Using SevenNet with SevenNet-0, we determine the strain along [0001] under uniaxial stress at which the volume per atom of Al2GaN3 (P3m1) comes to 11.13 Å³, allowing a tolerance of 0.01 Å³. Runs are limited to 0, +1, +2 and +3 %, and no intermediate settings are available.

The initial calculation at 0 % yields 11.00 Å³. Physically, stretching a crystal usually gives it more volume. As the value so far is too low, the next run was made with +1 %, which yields 11.07 Å³.

From the last two runs, a linear estimate puts the target at roughly +1.9 %. The run at +2 %, the nearest available setting, gives 11.14 Å³. This lies within the tolerance, and the search is complete after three runs in total.